The band gap we want: a search through crystals that contain gallium

You want to know which of 10 crystals that contain gallium comes to a band gap of 0.55 eV, give or take 0.03 eV. I work through them one at a time with WC in FLEUR. These values use structures that I first relax with PBEsol. Here is the known mean atomic mass of every candidate.

```
candidate    structure  mean atomic mass (u)
Li2GaRhO4        P-3m1                    31
GaInN2             R3m                    53
NdGa3       Cu3Au type                    88
GaAlP2           P-4m2                    40
GaInP2             R3m                    62
GaAu              Pnma                   133
Ga2Cu2SeS3          C2                    55
Li2GaPd          F-43m                    48
CeGa2Ni2        I4/mmm                    79
Ga2Ru           P4/mmm                    80
```

I let earlier results for crystals that contain gallium guide the choice. In those, the band gap is mostly smaller where the mean atomic mass is higher. The first candidate is GaAu, with a band gap of 0.00 eV. That is too low, so I take a crystal with a lower mean atomic mass next: NdGa3, whose mean atomic mass is 88 u. It gives 0.00 eV. The result falls short, so a crystal with a lower mean atomic mass comes next. For GaInN2 (53 u) I get 0.18 eV. Too low, so I move to a lower mean atomic mass. Li2GaRhO4 has 31 u and comes out at 0.54 eV. This meets the target 0.55 eV within the tolerance, and the search ends with this crystal.